Worked solution: a target lattice parameter a among crystals of space group Fddd that contain arsenic

The task is to pick from 9 crystals of space group Fddd that contain arsenic one whose lattice parameter a is 5.585 Å, to within 0.008 Å. I run PBE calculations in VASP 6.6.1 for one candidate after another. I use the known mean atomic mass of the candidates, given in the following table.

```
candidate  mean atomic mass (u)
BaFe2As4                     78
BaMn2As4                     78
BaNi2As4                     79
SrCo2As4                     72
BaCo2As4                     79
DyNi2As4                     83
MnSnAs                       83
LaCo2As4                     79
SrFe2As4                     71
```

Among crystals of space group Fddd that contain arsenic, a higher mean atomic mass has mostly gone with a smaller lattice parameter a in earlier results, and this guides my choice. For SrCo2As4, my first candidate, I obtain 5.677 Å. The value is too high, so the next candidate is BaFe2As4, with a higher mean atomic mass of 78 u. It yields 5.790 Å. This is against the rule of thumb: BaFe2As4 lies further from the target. Other factors besides the mean atomic mass matter, so I keep searching. To bring the value down I need a higher mean atomic mass, so I calculate DyNi2As4 (83 u) and find 5.587 Å. The result is within the tolerance, so this is the crystal I wanted.